Question: which of 9 crystals that contain titanium reaches a formation energy of -1.052 eV/atom, within 0.070 eV/atom? I compute candidates one by one using r2SCAN in the unnamed code. Known volumes per atom from earlier calculations, one per candidate:

```
candidate	volume per atom (Å³)
Ti2Ta2CN (P3m1)	13.2
Ti6TaCu4Mo (I4/mmm)	15.1
Zr2HfTiN4 (I-4m2)	11.4
HfTiSbP (P-6m2)	19.3
TiNbN2 (R-3m)	10.1
TiMo2 (I4/mmm)	15.7
Zr3TiRe8 (P3m1)	17.1
TiMnRhGe (F-43m)	13.1
Na2La2Ti3O10 (I4/mmm)	12.4
```

Within crystals that contain titanium, earlier results link a larger volume per atom to a higher formation energy in most cases. I let this steer the search.

1. The search begins with TiMo2, with a formation energy of -0.154 eV/atom.
2. The result is above the target. Next is Ti2Ta2CN, whose volume per atom is smaller at 13.2 Å³. It gives -1.000 eV/atom.

It matches the target of -1.052 eV/atom, and I stop after two runs.